## Screening crystals that contain oxygen for a target density

The workflow calculates the density of 17 crystals that contain oxygen, one at a time. It stops when a result lies within 0.200 g/cm³ of 4.737 g/cm³. The calculations use vdW-DF-cx in SIESTA.

Each candidate's mean atomic mass is available before the search starts. The values are as follows.

| candidate | structure | mean atomic mass (u) |
|---|---|---|
| PdIrO2 | R-3m | 83 |
| ZrGeO4 | P2_1/c | 38 |
| Sr2TaFeO6 | P4/mmm | 51 |
| NaNbO3 | R3c | 33 |
| SrCaSnPbO6 | I-4 | 55 |
| ZnGeO2 | P4/nmm | 43 |
| TiO2 | rutile | 27 |
| LaY3I4O4 | I4mm | 81 |
| Ba3CdFe2O6 | C2/m | 61 |
| KLaIrO4 | I4mm | 62 |
| LaAl2BiO6 | P4_2/mcm | 50 |
| LiTaO3 | R-3 | 47 |
| MgZn2O3 | P3m1 | 34 |
| Pb4Bi2O | I4/mmm | 180 |
| Li2IrO3 | C2/m | 42 |
| SnO2 | rutile | 50 |
| NbO2 | rutile | 42 |

In earlier results for crystals that contain oxygen, the mean atomic mass and the density mostly rise together. Candidates with a higher mean atomic mass are therefore expected to have a higher density. This guides the choice.

Candidate one is PdIrO2. It yields 10.965 g/cm³. The value exceeds the target. A crystal with a lower mean atomic mass is chosen next: TiO2, at 27 u. It gives 4.231 g/cm³. The linear estimate through the last two points is a mean atomic mass of about 31 u. No remaining candidate matches it exactly. NaNbO3 is nearest, at 33 u, and gives 4.498 g/cm³. The value falls short of the target. A crystal with a higher mean atomic mass is chosen next: ZrGeO4, at 38 u. It gives 6.057 g/cm³. This result is too high. The next candidate therefore has a lower mean atomic mass. It is MgZn2O3, with a mean atomic mass of 34 u. Its result is 4.654 g/cm³. The sought crystal has been found. No further candidates are checked.